Searching over the thickness of a film with (11-20) faces to reach a target mean nearest-neighbour distance for MoP (WC type)

In this example we wanted to know at which thickness of a film with (11-20) faces the mean nearest-neighbour distance of MoP (WC type) reached 2.405 Å, within 0.001 Å. We answered this with PET-OMAD-S calculations in UPET 0.3.1. We could only run calculations at 4.8, 6.4, 8 and 9.6 Å, so we limited the search to these settings.

At 6.4 Å, the first calculation gave 2.398 Å.

Too low. One run did not tell us the direction, so we made a second one at 8 Å and got 2.401 Å.

The last step went the right way but not far enough. We moved further, to 9.6 Å, and got 2.405 Å.

Since this was close enough to the target of 2.405 Å, no further runs were needed.